Problem: for VMoS4 (P-6m2), which strain along [1-100] under uniaxial stress brings the density to 4.548 g/cm³ within 0.004 g/cm³? Each trial is a PBE+D3(BJ) calculation in VASP 6.6.1. The available settings are limited to -1, 0, +1 and +2 %.

Run 1, at 0 %, gives 4.520 g/cm³. The value is too low. We know that stretching a crystal usually lowers its density, so −1 % is the setting to try, and it yields 4.548 g/cm³. This lies within the tolerance, so the search ends after two runs.